## Search for the biaxial strain in the (001) plane at which TiPt3Si4 (Pm) reaches a given density

The search looks for the biaxial strain in the (001) plane that brings the density of TiPt3Si4 (Pm) to 10.11 g/cm³ within 0.02 g/cm³, using PBE calculations in the unnamed code. Only the settings -1.5, 0, +1.5 and +3 % are available for runs.

A first run at 0 % yields 9.96 g/cm³.

With the value too low, the search moves toward -1.5 % because stretching a crystal usually lowers its density. That run gives 10.11 g/cm³.

That is close enough to 10.11 g/cm³, and no further runs are made.